**Searching crystals of 5 elements for a target effective electron mass**

Which of these 11 crystals of 5 elements has an effective electron mass of 2.16 mₑ, give or take 0.01 mₑ? We go through them one by one, computing the effective electron mass with mBJ in VASP. Before any of this, the structures had been relaxed with a different method, PBEsol.

The earlier calculations give us the band gap of every candidate, as the table shows:

```json
[
  {"candidate": "GaInP2N4O2", "structure": "P1", "band gap (eV)": 4.09},
  {"candidate": "RbK2Ta3B2O12", "structure": "Amm2", "band gap (eV)": 4.07},
  {"candidate": "SiGe2PbN4O2", "structure": "P1", "band gap (eV)": 2.75},
  {"candidate": "BaSrZrSnO6", "structure": "Pmmm", "band gap (eV)": 4.60},
  {"candidate": "K4AgAuSbAs", "structure": "Cm", "band gap (eV)": 1.83},
  {"candidate": "HfSiGeSnO8", "structure": "I-4", "band gap (eV)": 4.48},
  {"candidate": "HfSi2Ge2Sn3O16", "structure": "C2", "band gap (eV)": 3.79},
  {"candidate": "Si3GeP4SeO", "structure": "P1", "band gap (eV)": 1.27},
  {"candidate": "Rb2KTa3B2O12", "structure": "Amm2", "band gap (eV)": 4.03},
  {"candidate": "Li4H4SeSO10", "structure": "P1", "band gap (eV)": 6.93},
  {"candidate": "ZnHgSiSe2S2", "structure": "P-4", "band gap (eV)": 1.95}
]
```

Among earlier results for crystals of 5 elements, those with a larger band gap mostly have a larger effective electron mass, so that is what guides the choice here.

Our first pick is HfSi2Ge2Sn3O16. It comes out at 0.37 mₑ. We're below the target, so we pick Li4H4SeSO10, whose band gap of 6.93 eV is larger. That gives 2.16 mₑ. So this is the crystal we were looking for.